At which biaxial strain in the (11-20) plane does the minimum direct gap of ZnHgS2 (P3m1) come to 0.397 eV, within 0.020 eV? This is answered by PBEsol calculations carried out in GPAW 26.7.0. Runs are restricted to -1, 0, +1 and +2 %, and no other settings can be used.

The first run, at -1 %, gives 0.446 eV. The opening run at the outermost setting gave too high a value. The search was accordingly continued on the only side left, with 0 %, for which 0.430 eV was obtained.

From a straight line through the last two results, the target is expected at about +2.1 %. The run at +2 %, the nearest possible, gives 0.258 eV. Between 0 % and +2 % the target is crossed. At +1 %, which lies in between, 0.348 eV is obtained. The target of 0.397 eV is bracketed by the adjacent settings 0 % and +1 %, neither of which is close enough. The best available result is therefore 0.430 eV, from 0 %. A straight line between the two results reaches 0.397 eV at approximately +0.4 %.

For reference, the runs are tabulated below in the order of execution.

```
strain (%),minimum direct gap (eV)
-1,0.446
0,0.430
2,0.258
1,0.348
```